Pressure needed for a target volume per atom in LaTe (rock salt)

At which pressure does the volume per atom of LaTe (rock salt) reach 32.05 Å³, within 0.10 Å³? Calculations with PBE in VASP answer this. Values are available at 0, 1.5, 3 and 4.5 GPa. Other settings have no entries.

First run: at 0 GPa, 34.07 Å³.

So far the result is too high. We know that pressure lowers the volume per atom. This points to 3 GPa, which gives 32.45 Å³.

This is closer, but not close enough. We go further, to 4.5 GPa. The result is 31.78 Å³.

No available setting works. 3 GPa gives a result on one side of 32.05 Å³ and 4.5 GPa on the other. They are neighbours. Both miss the tolerance. The nearest result is 31.78 Å³, from 4.5 GPa. Interpolating between the two gives about 3.9 GPa.